Here the biaxial strain in the (0001) plane is varied until the volume per atom of Mg2ZnO3 (P-3m1) comes to 9.799 Å³, allowing 0.030 Å³ either way. Each run is a PBE+D3(BJ) calculation in SIESTA. Of all the settings one might want, only 0, +1, +2 and +3 % can actually be computed.

The first run, at 0 %, gives 9.568 Å³. Here it helps to recall that stretching a crystal usually gives it more volume. The value is currently too low, so the next run uses +1 % and gives 9.709 Å³. From a straight line through the two most recent results, the target should be at about +1.6 %. The run at +2 %, as close as possible to that, gives 9.856 Å³. Between the neighbouring settings +1 % and +2 % the result passes through 9.799 Å³, but neither run lands within tolerance, so no setting qualifies. The nearest is +2 %, giving 9.856 Å³. A linear estimate between the two places the target near +1.6 %.